### Searching for a wanted band gap across crystals of space group R3

Among 13 crystals of space group R3, we look for one whose band gap comes to 4.21 eV, allowing 0.10 eV either way. We calculate the band gap with PBE0 in the unnamed code, one crystal at a time. Before these calculations, the crystal structures had been relaxed with PBE.

The following table gives the mean atomic mass of each candidate. These values are known before the search begins.

```
candidate,mean atomic mass (u)
ScGa3O6,35.0
Mg2TiSiO6,22.1
NaLiNbSbO6,34.1
HfZnFe2O6,45.2
HfTiInCuO6,50.1
AlGaIn2O6,42.2
Na3LiNb2Sb2O12,34.9
Li2NbSbO6,32.5
HfTiGaCuO6,45.6
Lu3ScAl2Ga2O12,47.8
AlGa3O6,33.2
Ga3InO6,42.0
ScHfTiCuO6,43.1
```

Earlier results for crystals of space group R3 show that those with a higher mean atomic mass mostly have a smaller band gap. We can use this to guide our choice among the candidates.

The first candidate is Mg2TiSiO6. Its band gap comes out as 5.90 eV. To bring the value down, a crystal with a higher mean atomic mass is needed. Na3LiNb2Sb2O12, with a mean atomic mass of 34.9 u, gives 4.76 eV. A linear estimate from the last two results suggests a mean atomic mass of about 41.1 u. Among the crystals still left, Ga3InO6 is nearest, at 42.0 u. Its result is 4.22 eV. That is within the tolerance, which means we have found the crystal we wanted.